Which of 11 films with (001) faces that contain tungsten has a surface energy of 2.1 J/m², within 0.1 J/m²? I worked through them one at a time with PET-MAD-S 1.6 calculations in UPET 0.3.1. From earlier calculations I already had the mean nearest-neighbour distance of each candidate:

```
candidate     crystal structure    film  mean nearest-neighbour distance (Å)
TiWO4(001)               P2_1/c   5.0 Å                                 1.86
NbWSi4(001)            I4_1/amd  12.0 Å                                 2.55
WMoC(001)                P2_1/c   6.1 Å                                 2.07
W2MoSi6(001)               C222  13.2 Å                                 2.51
Nb2W(001)                  Fmmm  13.7 Å                                 2.74
SrWO4(001)               I4_1/a   8.9 Å                                 1.91
WGe2(001)                I4/mmm   4.1 Å                                 2.61
YWN3(001)                  C2/c   5.8 Å                                 1.94
W(001)                      bcc  11.0 Å                                 2.68
WPbS4(001)               I4_1/a   3.9 Å                                 2.32
TaW6(001)                  C2/m   7.0 Å                                 2.63
```

Earlier results for films with (001) faces that contain tungsten suggest that the surface energy is mostly higher when the mean nearest-neighbour distance is larger. That guided my choice.

I started with W2MoSi6(001), which gives 1.9 J/m². To bring the value up, NbWSi4(001) is chosen for its larger mean nearest-neighbour distance (2.55 Å). Result: 2.1 J/m². That matches 2.1 J/m², so this is the crystal I was after, found in two runs.